### Ta3Mo3C4 (P3m1): biaxial strain in the (0001) plane required for a given volume per atom

The aim was to find the biaxial strain in the (0001) plane at which the volume per atom of Ta3Mo3C4 (P3m1) reached 12.567 Å³, within 0.020 Å³. This was determined by calculations with PET-OMat-S in UPET. The available settings were limited to -0.8, 0, +0.8 and +1.6 %, and no runs were made at other values.

A first calculation at 0 % yielded 12.326 Å³. The value so far was too low. Since stretching a crystal usually gives it more volume, the next run used +0.8 %, which gave 12.449 Å³.

From the last two runs, a linear estimate placed the target at roughly +1.57 %. The nearest setting available was +1.6 %, which gave 12.571 Å³. This was within the tolerance, and the search ended.